Mg2PCl (R3m): volume per atom as a function of biaxial strain in the (0001) plane

The question addressed was at what biaxial strain in the (0001) plane the volume per atom of Mg2PCl (R3m) would be 25.0 Å³, with a tolerance of 0.1 Å³. It was answered by a series of MACE-MPA-0 calculations in MACE 0.3.16. No settings other than -2.4, -1.2, 0, +1.2 and +2.4 % could be used for the runs.

Starting at 0 %, the calculation gave a value of 25.4 Å³.

The current value was too high, and because stretching a crystal usually gives it more volume, the search turned to the side this implied. At −1.2 % the result was 25.0 Å³.

This met the target of 25.0 Å³ within the tolerance, and no further runs were made.